The aim of this search is to find the biaxial strain in the (0001) plane at which the band gap of Ga8Se5S3 (P3m1) reaches 1.376 eV, within 0.020 eV. Each run is an r2SCAN+D3(BJ) calculation in the unnamed code. Calculations are possible at -1, -0.5, 0, +0.5 and +1 %. Settings in between these values are not covered.

Starting at 0 %, the calculation returns 1.601 eV. The value so far is too high, but one run gives no direction. A second run at +0.5 % gives 1.480 eV. A linear estimate from the last two results places the target near +0.93 %. The next run is therefore at +1 %, the closest setting available, and it gives 1.362 eV. This result is within the tolerance, so the search ends here.